Calculations with PBE in the unnamed code locate the biaxial strain in the (0001) plane that brings the strain normal to the plane of CoNiRuSi6 (P3m1) to 1.943 %, within 0.200 %. The computed data cover only the settings -1.5, -0.75, +0.75 and +1.5 %.

At −0.75 % the result is 0.863 %. The result is too low, and because a crystal that is stretched in a plane usually gets thinner across it, the correction points toward −1.5 %. The run there gives 1.832 %. The target is reached at −1.5 %, with 1.832 %, after two runs.